Finding the share of Na replaced by Li that gives Na4B2O5 (C2/c) a chosen effective electron mass

The task is to find the share of Na replaced by Li at which Na4B2O5 (C2/c) has an effective electron mass of 0.59 mₑ, within 0.01 mₑ, using PBE in VASP. Calculations are available only at 0, 12.5, 50, 87.5 and 100 %.

The search starts at 87.5 %, which gives 0.69 mₑ.

A second run is needed to find the direction, as the value is too high. At 50 % it gives 0.59 mₑ.

This is within the tolerance, so the search ends after two runs.